The question is which of 16 crystals of space group I4/mmm reaches a density of 9.46 g/cm³, within 0.50 g/cm³. Candidates are calculated one after another using r2SCAN in the unnamed code.

Each candidate is listed with its mean atomic mass, which is already known.

| candidate | mean atomic mass (u) |
|---|---|
| Au3Pt | 196.50 |
| Cu5Ag3 | 80.17 |
| Ba2IrO4 | 75.84 |
| Ag3Sn | 110.58 |
| Sr2CrO4 | 41.60 |
| TiW2 | 138.52 |
| Y2AlIn5 | 97.36 |
| HfTiV2Zn12 | 69.55 |
| MnAu2 | 149.63 |
| ReGe2 | 110.49 |
| Co2NiPt5 | 143.99 |
| Ta2AlRuPb4O12 | 75.54 |
| Hf2Pb3O7 | 90.88 |
| W2Ge3 | 117.11 |
| Sc3Al2N5 | 25.89 |
| AgAuSn | 141.18 |

Guide for the choice: in earlier results for crystals of space group I4/mmm, mean atomic mass and density mostly rise together, a higher mean atomic mass with a higher density.

A first calculation for Y2AlIn5 gives 6.82 g/cm³. That is below the target, so the next candidate should have a higher mean atomic mass: TiW2, whose mean atomic mass is 138.52 u. It gives 14.44 g/cm³. A straight line through the last two results puts the target at a mean atomic mass of about 111.62 u. Of those left, Ag3Sn comes nearest (110.58 u) and gives 9.73 g/cm³. That matches the target of 9.46 g/cm³ within the tolerance. Search done after three runs.